The aim is to find the biaxial strain in the (10-10) plane that brings the strain normal to the plane of Si7Sn5 (P3m1) to −0.95 %, within 0.20 %. We answer this with GFN1-xTB in tblite. The available settings are limited to -1.6, -0.8, +0.8 and +1.6 %.

Our starting point is −0.8 %, with a result of 0.71 %.
We know that a crystal that is stretched in a plane usually gets thinner across it. As the present value is too high, the search continues with +1.6 % and obtains −1.59 %.
From a straight line through the two most recent runs, the target lies at roughly +0.93 %. At +0.8 %, the closest available setting, we find −0.81 %.
The result meets the target of −0.95 % within the tolerance, so the search stops after three runs.